The task is to find which of 10 crystals of space group P2_1/m has a formation energy of -0.37 eV/atom, to within 0.07 eV/atom. We work through the candidates one by one. The calculations use PET-OMAD-S in UPET.

Below is the volume per atom of each candidate. These numbers are from earlier calculations.

```
candidate  volume per atom (Å³)
Pt2SiGe                  15.520
Zr2TaNbN4                11.028
W3Mo                     15.619
SiGe2Sb4                 31.750
AlAu                     16.995
ScGaInN3                 11.061
HfTi3Si4                 15.103
SiGe3                    21.974
YSc2N3                   12.194
Nb2Se3                   19.646
```

For crystals of space group P2_1/m, earlier results show that the volume per atom and the formation energy mostly rise together. So a larger volume per atom points to a higher formation energy. I chose candidates with this in mind. First we calculate Pt2SiGe. It gives -0.63 eV/atom. Since the result is too low, we look for a larger volume per atom. AlAu has 16.995 Å³. Its result is -0.42 eV/atom. It meets the target within the tolerance. The search needed two runs to find this crystal.